We have 11 crystals of three elements and want the one with an effective electron mass of 0.298 mₑ, allowing 0.020 mₑ. The effective electron mass is calculated with mBJ in VASP for one candidate at a time. For the geometry, we used structures that had already been relaxed with r2SCAN+rVV10. We start from the minimum direct gap of each candidate, which earlier calculations provide. The values are collected below.

| candidate | minimum direct gap (eV) |
|---|---|
| MgSnO2 (P4mm) | 3.1 |
| HgPbSe2 (Cm) | 1.4 |
| CdPbSe2 (Cm) | 1.5 |
| GeSnO2 (P4mm) | 2.2 |
| Ge4Se3S (Pm) | 1.3 |
| B2PN (P-6m2) | 0.7 |
| B2AsN (P-6m2) | 0.7 |
| MgPbSe2 (Cm) | 1.5 |
| CdSnO2 (P4mm) | 1.8 |
| ZnSnO2 (P4mm) | 2.7 |
| ZnPbSe2 (Cm) | 1.6 |

To choose the next candidate, we use a trend seen in earlier results for crystals of three elements: those with a larger minimum direct gap mostly have a larger effective electron mass.

The first candidate is MgSnO2, and its effective electron mass comes out as 0.572 mₑ.

Since we are above the target, we move to a smaller minimum direct gap and try CdSnO2, with a minimum direct gap of 1.8 eV. This gives 0.418 mₑ.

That is too high, so the next candidate should have a smaller minimum direct gap: Ge4Se3S, with 1.3 eV. It gives 0.290 mₑ.

That meets the target of 0.298 mₑ within the tolerance, so this is the crystal we wanted.